# Crystals of four elements: search by maximum zone-centre phonon frequency without LO shift

The goal is a maximum zone-centre phonon frequency without LO shift of 382 cm⁻¹, within 30 cm⁻¹, among 15 crystals of four elements. We calculate candidates one by one with r2SCAN in the unnamed plane-wave code. The table below lists the volume per atom of each candidate from earlier calculations.

```
candidate,structure,volume per atom (Å³)
GaIn4Bi2P3,Imm2,29.172
AlGaAu2S4,I-4,20.980
AlGa2AsP2,C222_1,21.125
BeAg2GeS4,I-4,19.757
AlGaAs2N4,P3m1,14.678
MgGe2TeO6,Fm-3m,11.780
Zr2HfTiO8,C222,13.516
In4SbAs2P,P3m1,29.406
CaLa2SiO6,R-3,12.379
TaNbH2O6,R-3,8.923
GaCuHg2Se4,I-4,25.375
KLaTiO4,P4/nmm,14.186
ScAlGa2N4,P-42m,11.864
Cd2SiGeN4,I-4,12.384
Ga4In2Sb3As3,P3m1,27.725
```

Earlier results for crystals of four elements show that those with a larger volume per atom mostly have a lower maximum zone-centre phonon frequency without LO shift. We use this to guide the choice.

First comes KLaTiO4, with a result of 881 cm⁻¹. This is too high, so we move to a crystal with a larger volume per atom: GaCuHg2Se4, with 25.375 Å³. It gives 239 cm⁻¹. A straight line through the last two results puts the target at a volume per atom of about 22.883 Å³. Of the crystals left, AlGa2AsP2 comes nearest, with 21.125 Å³. It gives 438 cm⁻¹. This search finds no match. Going by the results and the rule that guides the search, the wanted volume per atom lies between 21.125 Å³ and 25.375 Å³. None of the candidates we have not yet tried fall in that window. The best result remains AlGa2AsP2's, at 438 cm⁻¹.